# Finding the shear strain between [110] and [001] that gives FeNi (P4/mmm) a chosen minimum optical phonon frequency

For FeNi (P4/mmm), the minimum optical phonon frequency depends on the shear strain between [110] and [001]. The search seeks a minimum optical phonon frequency of 201.4 cm⁻¹, within 0.5 cm⁻¹. The calculations use VASP with PBEsol. Calculations are available only at 0, +1.8, +3.6 and +5.4 %.

The search starts at +3.6 %. This gives 206.9 cm⁻¹.

The value is above the target. The direction is not yet known, so a second run follows at +1.8 %. The result is 210.7 cm⁻¹.

By a linear estimate, the target lies at about +6.2 %. The run is made at +5.4 %, the nearest possible setting. It yields 201.1 cm⁻¹.

This is within the tolerance, and the search ended.